**Following the density of PbTiO3 (P4mm) as the biaxial strain in the (100) plane changes, up to the target value**

Using WC in SIESTA 5.4.2, we look for the biaxial strain in the (100) plane that brings the density of PbTiO3 (P4mm) to 8.14 g/cm³, within 0.01 g/cm³. Keep in mind, though, that runs are possible at -1.5, -0.75, 0, +0.75 and +1.5 % and nowhere in between.

The first run is at 0 %, and it comes out at 8.10 g/cm³. The value so far is too low, and since stretching a crystal usually lowers its density, the next setting to try is −1.5 %, which gives 8.25 g/cm³.

Following a straight line through the last two results lands us near −0.40 %. Running at the closest setting, −0.75 %, we get 8.17 g/cm³. What we end up with is a target, 8.14 g/cm³, caught between −0.75 % and 0 %, two adjacent settings whose results both miss it by more than the tolerance. Of the two, −0.75 % comes closer, giving 8.17 g/cm³, and a linear estimate between them places the target at about −0.43 %.